**Reaching a chosen volume per atom in LiZnP (half-Heusler) by adjusting the share of P replaced by As**

We determine the share of P replaced by As at which the volume per atom of LiZnP (half-Heusler) reaches 15.83 Å³ within 0.09 Å³, using PET-OMat-S calculations in UPET. We considered exclusively the values 0, 25, 50, 75 and 100 %.

Initially, at 25 %, the value is 16.28 Å³. The value exceeds the target. Since a single run gives no direction, we try 0 % next, obtaining 15.84 Å³. The result agrees with the target of 15.83 Å³ within the tolerance, and the search is complete.